The task is to find, among 12 crystals of space group P-43m, one with a minimum optical phonon frequency of 119.34 cm⁻¹ within 3.00 cm⁻¹. The minimum optical phonon frequency is calculated with PBE in GPAW, candidate by candidate.

Known bulk modulus of the candidates, from earlier calculations:

| candidate | bulk modulus (GPa) |
|---|---|
| Hg4Te3Se | 36.28 |
| K4SnS4 | 16.58 |
| Al4As3P | 71.06 |
| Rb4SnS4 | 13.54 |
| Cs4SnS4 | 11.02 |
| In4As3P | 52.18 |
| Zn4TeSe3 | 53.37 |
| Si5Sn3 | 62.67 |
| Cd4Te3Se | 37.93 |
| Sn5C3 | 80.59 |
| Si7Ge | 85.26 |
| Ge7C | 73.43 |

The choice is guided by earlier results for crystals of space group P-43m: there, a higher bulk modulus mostly means a higher minimum optical phonon frequency.

We start with Cd4Te3Se. Its minimum optical phonon frequency comes out as 36.56 cm⁻¹. The result is below the target, so the next candidate has a higher bulk modulus. Si7Ge, at 85.26 GPa, gives 119.15 cm⁻¹. That matches the target of 119.34 cm⁻¹, so this crystal is the one sought. The search ends after two runs.